Here we search 8 point defects in crystals that contain arsenic for a maximum gap near the Fermi level of 1.178 eV, to within 0.040 eV. Each candidate is calculated in turn with rVV10, using the unnamed code.

The table below shows each candidate's distance to the site's neighbours, as found in earlier calculations.

| candidate | crystal structure | defect | mean distance to neighbours (Å) |
|---|---|---|---|
| AsS2 | P2_1 | 6.25% Te | 2.68 |
| As2Te3 | C2/m | Al-doped, cell of 30 atoms | 2.75 |
| GeAs2Te4 | R-3m | Cl-doped, cell of 28 atoms | 3.09 |
| Sn2AsPCl2 | Pm | 12.5% S | 2.59 |
| BiSbAs2O8 | Pm | Si-doped, cell of 36 atoms | 1.65 |
| SbAs3Te6 | P2_1/m | S-doped, cell of 40 atoms | 2.70 |
| Ge2As2Te5 | P-3m1 | Sb-doped, cell of 36 atoms | 3.10 |
| As2S3 | P2_1/c | Br-doped, cell of 40 atoms | 2.82 |

The choice is guided by a trend seen earlier for point defects in crystals that contain arsenic: those with a larger distance to the site's neighbours tend to have a smaller maximum gap near the Fermi level.

First up is Br-doped As2S3, which gives 1.079 eV. Too low, so the next pick has a smaller distance to the site's neighbours. That is S-doped SbAs3Te6, at 2.70 Å, and it comes out at 0.237 eV. The result for S-doped SbAs3Te6 moved away from the target, against the rule of thumb, so distance to the site's neighbours is not all that counts. The search goes on. Since the value falls short, we turn to Sn2AsPCl2 with 12.5% S, with a smaller distance to the site's neighbours of 2.59 Å. The result is 1.173 eV. This crystal meets the target, so the search is done.